# The band gap of ZnSiN2 (R-3m) as a function of shear strain between [0001] and [11-20]: locating a target value

The aim here is to find the shear strain between [0001] and [11-20] at which the band gap of ZnSiN2 (R-3m) comes to 2.883 eV, within 0.030 eV. Each step is an r2SCAN calculation run in VASP. Since calculations could be done at 0, +1.8, +3.6 and +5.4 % only, the question must be answered among these values.

We begin at +3.6 % and obtain 2.508 eV. The result lies below the target, and the direction is not yet known, so we add a run at 0 %. It gives 2.877 eV. That is close enough to 2.883 eV, and the search stops after two runs.